For MgGeN2 (R3m), we seek the biaxial strain in the (0001) plane at which the maximum zone-centre phonon frequency without LO shift comes to 794 cm⁻¹ within 2 cm⁻¹, using MACE-MPA-0+D3(BJ) calculations in MACE 0.3.16. Calculations are available only at -1.6, -0.8, 0, +0.8 and +1.6 %, so the answer must be chosen from these settings.

Starting at 0 % gives 803 cm⁻¹.

The value is above the target. As a single point gives no direction, the next run is at −1.6 %, which yields 818 cm⁻¹.

A straight line through the last two runs reaches the target near +0.96 %. The nearest available setting, +0.8 %, gives 795 cm⁻¹.

The target of 794 cm⁻¹ is thereby reached within the tolerance, after three runs in total.

The table that follows gives each run in turn, from first to last.

```
strain (%),"max. phonon at Γ, no LO shift (cm⁻¹)"
0,803
-1.6,818
0.8,795
```